### Setting the band gap of ZnTe (zinc blende) by varying the biaxial strain in the (001) plane

We search for the biaxial strain in the (001) plane at which the band gap of ZnTe (zinc blende) equals 1.959 eV within 0.004 eV, using G0W0@PBE in VASP. All calculations start from structures that had been relaxed with PBE. Runs can only be done at -0.75, 0, +0.75 and +1.5 %. Nothing in between is available.

Starting at 0 %, the calculation returns 1.948 eV.

The first value lies below the target. Which way to move is not yet known, so a second run follows at −0.75 %, with 1.967 eV.

Settings −0.75 % and 0 % are neighbours, and their results enclose 1.959 eV. Both miss the tolerance. The best available choice is −0.75 %, giving 1.967 eV, while a straight line between the two results crosses the target at about −0.43 %.